Out of 13 point defects in crystals that contain tellurium, we look for one with a change in volume per atom of -1.2 %, within 0.2 %, and compute the change in volume per atom one candidate at a time with PBE+D3(BJ) in GPAW 26.7.0. From earlier calculations we already have the distance to the site's neighbours of each candidate, and we put them in a table.

| candidate | crystal structure | defect | mean distance to neighbours (Å) |
|---|---|---|---|
| CdPbTe2 | R3m | Zn-doped, cell of 28 atoms | 2.649 |
| Ga2TeSe | P-6m2 | 12.5% As | 2.471 |
| PtTe | R-3m | 12.5% Sb | 2.609 |
| BiSb3Te5Se | R3m | I-doped, cell of 30 atoms | 3.192 |
| Sb2Te2Se | Cm | 25% I | 3.225 |
| Ga4TeSe2S | R3m | Cl-doped, cell of 32 atoms | 2.678 |
| W2TeS3 | Pmn2_1 | P-doped, cell of 24 atoms | 2.433 |
| Ga2Tl2TeSe3 | P3m1 | Zn-doped, cell of 32 atoms | 2.526 |
| BiTe | P-3m1 | Sn-doped, cell of 36 atoms | 3.134 |
| MoTeSe | P6_3mc | As-doped, cell of 24 atoms | 2.526 |
| Ti2Sn2Te3S5 | Pm | 20% Cl | 2.763 |
| Ga4TeSe3 | P3m1 | Cl-doped, cell of 32 atoms | 2.591 |
| GaCuSb2Te5 | P3m1 | Bi-doped, cell of 36 atoms | 3.016 |

We lean on a trend from earlier results. In point defects in crystals that contain tellurium, the ones with a larger distance to the site's neighbours mostly show a larger change in volume per atom, and that tells us where to look.

We begin with Cl-doped Ga4TeSe2S and get 0.9 %. Since we're above the target, we try Ga2TeSe with 12.5% As, with its smaller distance to the site's neighbours of 2.471 Å. It gives -1.6 %. Since we're below the target, we try Zn-doped Ga2Tl2TeSe3, with its larger distance to the site's neighbours of 2.526 Å. It gives -2.0 %. The rule of thumb fails for Zn-doped Ga2Tl2TeSe3, whose result moves away from the target. We note that distance to the site's neighbours isn't all that counts and keep going. Since we're below the target, we try Zn-doped CdPbTe2, with its larger distance to the site's neighbours of 2.649 Å. It gives -1.4 %. This crystal fits -1.2 %, and the search ends here after four runs.